Runs with PBE in GPAW determine at which biaxial strain in the (110) plane the in-plane stress of VAlFe2 (Heusler) equals 8.4 GPa, within 0.9 GPa. The search is limited to the settings -2, -1, +1 and +2 %.

We start at −2 % and obtain −10.1 GPa. The value so far is too low. Since more stretching needs more tensile stress, the search moves to −1 %, which gives −4.8 GPa. The direction is right, the step too small. A run further on, at +2 %, yields 8.1 GPa. The target of 8.4 GPa is met within the tolerance, so no further run is needed.